# Dependence of the density of Ni3Cu5 (P2/m) on the biaxial strain in the (010) plane

The question is at which biaxial strain in the (010) plane the density of Ni3Cu5 (P2/m) reaches 8.80 g/cm³, within 0.01 g/cm³. Calculations with revPBE in SIESTA provide the answer. Calculations are available only at -1.5, -0.75, 0, +0.75 and +1.5 %, so the search is confined to these settings.

A first run at 0 % produces 8.73 g/cm³.

Because stretching a crystal usually lowers its density, a result that is too low points to the side of the range where -0.75 % lies, and the run at that setting gave 8.80 g/cm³. This lies within the tolerance, and the search ended there.